# Crystals with the rock-salt structure: locating a crystal with a prescribed lattice parameter a

From 14 crystals with the rock-salt structure, a crystal with a lattice parameter a of 5.18 Å, within 0.07 Å, was sought. Each candidate was calculated individually with PBE+D3(BJ) in VASP. The search was guided by the known mean atomic mass of each candidate, given in the table below.

| candidate | mean atomic mass (u) |
|---|---|
| WC | 98 |
| SrO | 52 |
| TiSn | 83 |
| PtSe | 137 |
| SnAs | 97 |
| MnS | 43 |
| CuO | 40 |
| SiC | 20 |
| TiC | 30 |
| LiCl | 21 |
| ZrC | 52 |
| MnO | 35 |
| LiH | 4 |
| SrTe | 108 |

Earlier results for crystals with the rock-salt structure showed that those with a higher mean atomic mass mostly had a larger lattice parameter a. This guided the choice of candidates.

The initial candidate, TiSn, gave a lattice parameter a of 5.52 Å. The value was above the target. A crystal with a lower mean atomic mass, SrO at 52 u, was calculated next and yielded 5.16 Å. This matched the target of 5.18 Å within the tolerance, so this crystal was the one being looked for.